A series of MACE-MPA-0 calculations in MACE 0.3.16 was undertaken to establish the biaxial strain in the (001) plane at which the density of FeCo5Pt6 (Cmmm) lies within 0.06 g/cm³ of 15.27 g/cm³. Only the settings -1.5, 0, +1.5 and +3 % are open to calculation in the present work.

The initial run was made at 0 % and produced 15.45 g/cm³. Because stretching a crystal usually lowers its density, a value that is too high indicates which side of the range to pursue. The run at +3 % was chosen on that basis and yields 14.81 g/cm³.

A linear estimate from the last two results places the target at about +0.8 %. The run was made at +1.5 %, the closest setting available, and yielded 15.13 g/cm³. No setting was found. The settings 0 % and +1.5 % are neighbours, and their results enclose the target of 15.27 g/cm³, but each lies outside the tolerance. The result of +1.5 %, 15.13 g/cm³, is the closer one. By linear interpolation, the target corresponds to approximately +0.8 %.